Using the unnamed code and PBEsol, the electron affinity of 15 films with (110) faces is calculated candidate by candidate until one reaches 3.53 eV within 0.10 eV. Before starting, we collect the band gap of each candidate from earlier calculations in a table.

```
candidate     crystal structure              film  band gap (eV)
CdS(110)            zinc blende             6.2 Å            1.7
ScN(110)            zinc blende             6.8 Å            1.6
LiF(110)              rock salt             4.3 Å            5.8
CdF2(110)              fluorite             9.5 Å            2.8
CdGeAs2(110)              I-42d             8.4 Å            0.6
SiGe(110)           zinc blende  13.7 Å, H-capped            0.8
Cs3AlF6(110)              Fm-3m             6.5 Å            5.0
Ca3CdO4(110)             P4/mmm            11.9 Å            1.9
Cs2SiF6(110)              Fm-3m             9.4 Å            6.5
ZnBeTe2(110)              I-42d             8.3 Å            1.9
SnO2(110)                  Pbcn             7.3 Å            1.4
LiH(110)              rock salt             9.8 Å            2.7
HgTe(110)           zinc blende             7.0 Å            0.7
GaAlP2(110)              Pmc2_1            10.0 Å            1.5
HfSiO4(110)            I4_1/amd            11.6 Å            4.6
```

For films with (110) faces, a larger band gap mostly goes with a smaller electron affinity, as earlier results show. We use this to choose.

Starting with ScN(110), the calculation gives an electron affinity of 2.06 eV.

To bring the value up, the next candidate has a smaller band gap: CdGeAs2(110) (0.6 eV). It returns 4.42 eV.

The last two results, joined by a straight line, point to a band gap of about 1.0 eV. Nearest among those left is SiGe(110) (0.8 eV), which yields 3.59 eV.

This is the crystal we were looking for, so the search ends.